# Matching a prescribed work function within a set of films with (110) faces that contain tellurium

The question here is which of 10 films with (110) faces that contain tellurium has a work function of 4.042 eV, within 0.030 eV. The work function is calculated for one candidate at a time with PBEsol in VASP 6.6.1. For each candidate, the mean nearest-neighbour distance is already known from earlier calculations and is given in the following table.

```
candidate         crystal structure                     film  mean nearest-neighbour distance (Å)
Pt2SnPb3Te6(110)                  –  10 Å, Pt at the surface                                 2.95
LiGaAgPTe(110)                    –  10 Å, Ag at the surface                                 2.52
NbTe4(110)                   P4/mcc                   13.8 Å                                 2.83
ReTeS(110)                    F-43m                    8.8 Å                                 2.42
TeSe(110)                    P4/mmm                   11.6 Å                                 2.87
TaTe3Se(110)                      –   9 Å, Se at the surface                                 2.71
LiGaCuPTe(110)                    –  10 Å, Cu at the surface                                 2.44
PbTe(110)                 rock salt                    6.8 Å                                 3.14
LaTe(110)                 rock salt                   11.3 Å                                 3.14
WSnTe4(110)                    Imma                    5.6 Å                                 2.67
```

The choice of the next candidate draws on earlier results for films with (110) faces that contain tellurium: there, a larger mean nearest-neighbour distance mostly accompanies a smaller work function.

First, LiGaAgPTe(110) is calculated, giving a work function of 4.754 eV. Since the value is too high, a crystal with a larger mean nearest-neighbour distance is chosen next. This is NbTe4(110), with 2.83 Å, and it gives 4.029 eV. This crystal is therefore the one that was sought.